The problem is to find the strain along [0001] under uniaxial stress at which the volume per atom of ZrHfN2 (P-6m2) reaches 12.06 Å³, within 0.01 Å³. Calculations with PET-MAD-S 1.6 in UPET 0.3.1 are used to answer it. The admissible settings for a run are 0, +1.2, +2.4 and +3.6 %. No other values can be treated.

At 0 %, the initial run gives 11.77 Å³.

Because stretching a crystal usually gives it more volume, a result that is too low tells us on which side of the current setting to look. The next run uses +1.2 % and yields 11.87 Å³.

A linear estimate from the last two results places the target near +3.5 %. We therefore run at +3.6 %, the nearest setting available, and obtain 12.06 Å³.

The result therefore meets the target within the tolerance. In total, three runs were needed.